# How the biaxial strain in the (001) plane changes the minimum optical phonon frequency of LaH2 (fluorite)

In this example we search for a value of the biaxial strain in the (001) plane. At that value, the minimum optical phonon frequency of LaH2 (fluorite) should be 795.81 cm⁻¹, give or take 1.00 cm⁻¹. We use PBE in SIESTA for every run. Keep in mind that only a few settings are available. They are -1, -0.5, 0, +0.5 and +1 %.

The first run is at 0 %. It gives 791.77 cm⁻¹. The value falls short of the target. To learn which way to go, we need another point. At −1 % we obtain 801.78 cm⁻¹. Draw a straight line through the last two runs. It reaches the target at about −0.40 %. The nearest available setting is −0.5 %, which gives 796.30 cm⁻¹. This result is within the tolerance. No more runs are needed.